Using GPAW and HSE06@PBE, a series of runs was performed on GeS2 (P4_2/nmc) to locate the number of layers at which its minimum direct gap equals 2.494 eV within 0.020 eV. The crystal structures used here had previously been relaxed with PBE+D3(BJ). The setting may take the values 1, 2, 3 and 4 layers and no others.

A first calculation at 1 layer gives a value of 2.809 eV. The value from the first run, taken at an end of the range, was too high. Since the search cannot go further in that direction, it proceeds to 2 layers, where the value is 2.583 eV. Continuing beyond the last setting to 4 layers gives 2.433 eV, as the previous step had not gone far enough. With the target bracketed by 2 layers and 4 layers, a run at 3 layers, between the two, gives 2.505 eV. This agrees with the target of 2.494 eV within the tolerance, and the search ends after four runs.